## Finding the biaxial strain in the (100) plane that gives CdSO4 (Pmn2_1) a chosen density

For CdSO4 (Pmn2_1), a density of 4.317 g/cm³ is targeted, with a tolerance of 0.008 g/cm³. The biaxial strain in the (100) plane is varied, and each setting is calculated with PET-OMat-S in UPET. The available runs cover the settings 0, +1, +2 and +3 %. No other setting can be run.

The search begins at 0 %, which gives 4.414 g/cm³. The value obtained so far was too high. It is known that stretching a crystal usually lowers its density. The next run therefore used +2 %, on the side this points to. It gave 4.311 g/cm³.

With this result, the target of 4.317 g/cm³ is met within the tolerance. The search is complete. The setting for exactly 4.317 g/cm³, interpolated between the runs, is about +1.88 %.